Finding the biaxial strain in the (001) plane that gives ZnSe (zinc blende) a target volume per atom

The study seeks the biaxial strain in the (001) plane at which ZnSe (zinc blende) has a volume per atom of 22.76 Å³, within 0.03 Å³. We run r2SCAN in GPAW 26.7.0 to find it. Runs are available at 0, +1.2, +2.4 and +3.6 % and at no other setting.

The search begins at +3.6 %, which gives 23.15 Å³. It is known that stretching a crystal usually gives it more volume. As the present result is too high, the search continues with +2.4 % and finds 22.97 Å³. A straight line through the two latest points meets the target near +1.0 %. At +1.2 %, the closest available setting, we obtain 22.77 Å³. With this the search reaches 22.76 Å³ within the tolerance and stops.